### Finding the biaxial strain in the (0001) plane at which YCuO2 (P6_3/mmc) has the desired strain normal to the plane

At what biaxial strain in the (0001) plane does the strain normal to the plane of YCuO2 (P6_3/mmc) reach −0.370 %, within 0.070 %? This is determined by calculations with TM in VASP. The available settings are limited to -1, -0.5, +0.5 and +1 %, and no runs can be made at other values.

A first run is made at +1 %. It gives −0.810 %.

The value obtained is too low. Physically, a crystal that is stretched in a plane usually gets thinner across it. The search accordingly proceeds to −0.5 %, with a result of 0.333 %.

A straight line through the last two runs reaches the target at about +0.42 %. The nearest setting available is +0.5 %, which gives −0.350 %.

This value meets the tolerance, and no further runs are needed.